The question considered here is which of 15 films with (010) faces that contain phosphorus has an ionisation energy of 5.7 eV, within 0.1 eV. The ionisation energy is calculated for one candidate at a time with PBE in Quantum ESPRESSO.

Listed below is the band gap of each candidate, as found in earlier calculations.

| candidate | crystal structure | film | band gap (eV) |
|---|---|---|---|
| Al2InAsP2(010) | – | 12 Å, As at the surface | 1.026 |
| Al2InP3(010) | Imm2 | 12.0 Å | 1.119 |
| Ga6As5P(010) | Cm | 6.1 Å | 0.394 |
| GaInAsP(010) | Cm | 10.3 Å | 0.978 |
| Al2GaIn2P5(010) | Cm | 4.0 Å | 2.017 |
| Bi4PClO4(010) | C2/m | 7.8 Å | 1.081 |
| Al2GaAsP2(010) | Imm2 | 5.9 Å | 0.372 |
| Al2GaInP4(010) | Cm | 4.0 Å | 2.090 |
| Al3As2P(010) | Imm2 | 18.0 Å | 1.006 |
| AlGa2As2P(010) | Imm2 | 12.0 Å | 1.031 |
| Ga3In2P5(010) | Cm | 8.0 Å | 1.342 |
| Ga3SbAsP(010) | Cm | 6.2 Å | 0.296 |
| Ga3AsP2(010) | Imm2 | 5.9 Å | 0.301 |
| In4SbAsP2(010) | Cm | 10.9 Å | 0.716 |
| Al3GaAs3P(010) | Cm | 10.0 Å | 0.862 |

The selection is guided by a trend found earlier for films with (010) faces that contain phosphorus: those with a larger band gap tend to have a higher ionisation energy.

1. For AlGa2As2P(010), the first candidate, the calculation yields 5.1 eV.
2. Since the value is too low, Al2GaIn2P5(010) is calculated next, its band gap (2.017 eV) being larger. The result is 5.7 eV.

This value agrees with the target of 5.7 eV within the tolerance, so this crystal is the one sought.